The task is to find, among 13 lanthanum-doped crystals, a crystal with a change in volume per atom of −2.9 %, within 0.3 %. The change in volume per atom is computed for one candidate after another, using PBE in VASP.

The table lists the distance to the site's neighbours of each candidate. These values come from earlier calculations.

```
candidate   crystal structure                                                              defect  mean distance to neighbours (Å)
BaTiO3                    R3m  La-doped, −1% biaxial strain in the (0001) plane, cell of 35 atoms                           2.7745
Mg2Zr3O8               P6_3mc                                          La-doped, cell of 26 atoms                           2.3842
SrPt2             cubic Laves                                          La-doped, cell of 24 atoms                           3.2912
ScTaO4                   C2/c                                          La-doped, cell of 24 atoms                           2.4434
SrCa2MgSi2             P2_1/c                                          La-doped, cell of 24 atoms                           3.3323
ZrHfO4                  P-4m2                                          La-doped, cell of 24 atoms                           2.4145
SrTiO3       cubic perovskite                                          La-doped, cell of 40 atoms                           2.7393
BaTi2As2O              P4/mmm                                          La-doped, cell of 24 atoms                           3.8112
Sr2ZrHfO6                I4/m                                          La-doped, cell of 40 atoms                           2.6607
YB6                     Pm-3m                                          La-doped, cell of 56 atoms                           3.0237
YMg                 CsCl type                                          La-doped, cell of 32 atoms                           3.3416
Sr2ZrSnO6                I4/m                                          La-doped, cell of 30 atoms                           2.6972
Y5Ir3                  P4/ncc                                          La-doped, cell of 32 atoms                           3.1824
```

Earlier results give us a guide for lanthanum-doped crystals. In them, the distance to the site's neighbours and the change in volume per atom mostly move in opposite directions. So a larger distance to the site's neighbours points to a smaller change in volume per atom.

The search begins with La-doped Y5Ir3, which gives 0.7 %.

We are above the target. We therefore move to a larger distance to the site's neighbours. The candidate La-doped BaTi2As2O has 3.8112 Å and gives −3.1 %.

The value matches the target within the tolerance. This crystal is the one sought, found after two runs.